We want to find the biaxial strain in the (0001) plane at which Al2GaInSe6 (R3) has a density of 5.17 g/cm³, to within 0.02 g/cm³. The calculations are done with PET-OMat-S in UPET 0.3.1. In this protocol, the allowed settings are fixed to -1.2, 0, +1.2 and +2.4 %. Intermediate settings cannot be run.

The starting point is 0 %, with a result of 5.20 g/cm³.

Known from physics: stretching a crystal usually lowers its density. With the current value too high, the search moves to +1.2 % and obtains 5.12 g/cm³.

No available setting meets the tolerance. The target of 5.17 g/cm³ falls between the results for the neighbouring settings 0 % and +1.2 %, yet both miss it by too much. Closest is 0 %, which gave 5.20 g/cm³. Interpolating linearly between the two results, the target would be reached at about +0.5 %.